## Finding the strain along [100] under uniaxial stress that gives SiGeO4 (Cmmm) a chosen minimum optical phonon frequency

At what strain along [100] under uniaxial stress does the minimum optical phonon frequency of SiGeO4 (Cmmm) reach 186.4 cm⁻¹, within 0.8 cm⁻¹? We answer this with calculations using PBEsol in the unnamed code. Only the following settings are available for runs: -2.4, -1.2, 0, +1.2 and +2.4 %.

A first calculation at 0 % yields 179.0 cm⁻¹. The value is below the target. With only one run we do not yet know the direction, so we try +1.2 % and obtain 182.9 cm⁻¹. From a straight line through the last two points we estimate +2.3 %. The closest setting available is +2.4 %, giving 186.2 cm⁻¹. We have reached the target of 186.4 cm⁻¹ within the tolerance, which ends the search.